Calculations with PBEsol in Quantum ESPRESSO 7.5 are used to track down the pressure at which the band gap of Y2O3 (Ia-3) comes to 4.13 eV, allowing a margin of 0.01 eV. Because runs can only be performed at 0, 4, 8 and 12 GPa, the question comes down to choosing among these settings.

The search begins at 12 GPa, where the result is 4.40 eV. The search began at the edge of the range, where the result turned out too high. That narrowed the options to settings on one side only, and the following run, with 8 GPa, gives 4.32 eV. Fitting a straight line to the last two points puts the target near -1.5 GPa. At 0 GPa, the nearest setting available, the result is 4.13 eV. That falls inside the tolerance, which brings the search to a close.

Taken together, the calculations described so far appear in the following table in the order in which they were run.

| pressure (GPa) | band gap (eV) |
|---|---|
| 12 | 4.40 |
| 8 | 4.32 |
| 0 | 4.13 |